Picking a crystal from titanium-doped crystals by its maximum gap near the Fermi level

In this example we had 12 titanium-doped crystals and wanted to find one with a maximum gap near the Fermi level of 1.3 eV, within 0.1 eV. We calculated the maximum gap near the Fermi level with HSE06 in the unnamed code, one candidate at a time.

The following table shows the distance to the site's neighbours for each candidate, taken from earlier calculations.

```
candidate    crystal structure                      defect  mean distance to neighbours (Å)
ZnCuAgSnTe4                I-4  Ti-doped, cell of 32 atoms                            2.630
ZnS                     P6_3mc  Ti-doped, cell of 32 atoms                            2.447
CaVO2                     C2/m  Ti-doped, cell of 32 atoms                            2.213
Cu2ZnSnS4                I-42m  Ti-doped, cell of 40 atoms                            2.288
Sc6TeO12                   R-3  Ti-doped, cell of 38 atoms                            1.990
LaVO4                 I4_1/amd  Ti-doped, cell of 36 atoms                            1.803
BaMoO4                  I4_1/a  Ti-doped, cell of 24 atoms                            1.830
Al4Bi2O9                  Pbam  Ti-doped, cell of 30 atoms                            1.972
CdSiP2                   I-42d  Ti-doped, cell of 40 atoms                            2.515
ScVO4                 I4_1/amd  Ti-doped, cell of 48 atoms                            1.792
CaAl2O4                 P2_1/m  Ti-doped, cell of 56 atoms                            1.994
SiN2                      Pa-3  Ti-doped, cell of 48 atoms                            1.999
```

We used a trend seen in earlier results for titanium-doped crystals: those with a larger distance to the site's neighbours mostly had a smaller maximum gap near the Fermi level. This guided which candidate we picked.

1. Our first calculation was for Ti-doped Sc6TeO12, which gave 2.6 eV.
2. We were above the target. Following the rule of thumb, we tried Ti-doped Cu2ZnSnS4, whose distance to the site's neighbours of 2.288 Å is larger. The result was 1.6 eV.
3. From a linear estimate through the last two points, the target lay near a distance to the site's neighbours of 2.377 Å. The nearest candidate left was Ti-doped ZnS, with 2.447 Å. Its result was 1.6 eV.
4. The last value was too high, so we looked for a larger distance to the site's neighbours. With 2.515 Å, Ti-doped CdSiP2 fit, and it gave 1.4 eV.

The value lay within the tolerance, so this crystal was the one, and the search was complete after four runs.